We searched 12 films with (11-20) faces for one with an electron affinity of 2.6 eV, within 0.1 eV. Each candidate was calculated in turn with PBEsol in SIESTA 5.4.2. The structures used here had been relaxed with r2SCAN.

Earlier calculations provide the band gap for all candidates. The table lists them.

\begin{tabular}{lrrr}
\hline
candidate & crystal structure & film & band gap (eV) \\
\hline
Sn3TeSeS(11-20) & P3m1 & 6.4 Å & 0.573 \\
ScGaN2(11-20) & P3m1 & 5.0 Å & 1.544 \\
KMgNiIO6(11-20) & P312 & 5.2 Å & 0.149 \\
Cs4CdAsP(11-20) & R3m & 15.5 Å & 0.495 \\
CsLuS2(11-20) & R-3m & 5.9 Å & 1.718 \\
BaRu2O6(11-20) & P-31m & 5.3 Å & 0.387 \\
Al2SbP(11-20) & P3m1 & 18.4 Å & 0.695 \\
KAsF6(11-20) & R-3 & 7.4 Å & 5.476 \\
CaCuP(11-20) & P6\_3/mmc & 8.0 Å & 0.841 \\
AlBSbN(11-20) & P3m1 & 3.4 Å & 1.705 \\
Si3C(11-20) & P3m1 & 8.4 Å & 0.207 \\
SiC(11-20) & wurtzite & 9.2 Å, H-capped & 2.708 \\
\hline
\end{tabular}

Among films with (11-20) faces, a larger band gap mostly goes with a smaller electron affinity, according to earlier results. This trend guided the search.

1. We began with Si3C(11-20), which gives 4.4 eV.
2. The result exceeds the target. SiC(11-20), with its larger band gap of 2.708 eV, gives 2.3 eV.
3. A straight line through the last two results points to a band gap near 2.351 eV. The nearest candidate left is CsLuS2(11-20) (1.718 eV), and it gives 1.8 eV.
4. The result for CsLuS2(11-20) moved away from the target, against the rule of thumb. The band gap is not all that counts. To raise the result, we chose Al2SbP(11-20), whose band gap is smaller (0.695 eV). This gives 3.8 eV.
5. A linear estimate places the target near a band gap of 1.309 eV. The closest remaining candidate is ScGaN2(11-20), with 1.544 eV, which gives 2.7 eV.

The result is within the tolerance, so the search ends with this crystal after five runs.